# SiGe (zinc blende): finding the share of Ge replaced by C that gives the wanted longitudinal speed of sound

At what share of Ge replaced by C does the longitudinal speed of sound of SiGe (zinc blende) reach 6.221 km/s, within 0.200 km/s? We answer this with PBE calculations in GPAW. Keep the available settings in mind. They are 0, 25, 75 and 100 %, and nothing in between.

We start at 25 %. The result is 6.804 km/s.

This is above the target. One point alone shows no direction, so we add a run at 100 %. It gives 12.076 km/s.

This step took us further from the target. The next setting is 0 %, on the other side. There we get 6.261 km/s.

That falls within the tolerance. We are done after three runs.